Finding a target minimum optical phonon frequency among crystals of space group P-43m

Using PBEsol in GPAW, the minimum optical phonon frequency was calculated for one candidate at a time, to find which of 9 crystals of space group P-43m reaches 33 cm⁻¹, within 2 cm⁻¹. Previous calculations already provide the bulk modulus for all candidates. They are collected in the table.

```
candidate  bulk modulus (GPa)
Zn3CdO4                 134.2
Mg4Se3S                  50.3
TaSi3Ge4                 77.8
Mg3Ag2Te4                41.5
TiSi3Ge4                 73.5
AlIn3As4                 60.7
Rb4SnS4                  16.7
Ge7C                     83.5
In4Sb3P                  48.6
```

Earlier data on crystals of space group P-43m point the way here. Those with a higher bulk modulus mostly show a higher minimum optical phonon frequency. The search begins with Ge7C, which gives 80 cm⁻¹. That is too high, so a crystal with a lower bulk modulus comes next: Rb4SnS4, with a bulk modulus of 16.7 GPa. It gives 34 cm⁻¹. The calculation for Rb4SnS4 gives 34 cm⁻¹, which meets the target of 33 cm⁻¹. In total the search used two runs.